MgZnO2 (R-3m): finding the strain along [0001] under uniaxial stress that gives the wanted band gap

Target: a band gap of 2.656 eV for MgZnO2 (R-3m), within 0.007 eV. To get there, the strain along [0001] under uniaxial stress is changed and each run is calculated in GPAW with LDA. Geometries come from an earlier relaxation with PBEsol. Calculations are limited to -3, -2, -1 and 0 %.

The first setting tried is 0 %, which gives 2.606 eV. With the first run at the end of the range and the result too low, the search can only go one way. -2 % comes next and gives 2.704 eV. Drawing a straight line through the two latest results points to roughly -1.0 %. At -1 %, the nearest setting, the value is 2.657 eV. That is within the tolerance of the target, so the search stops here.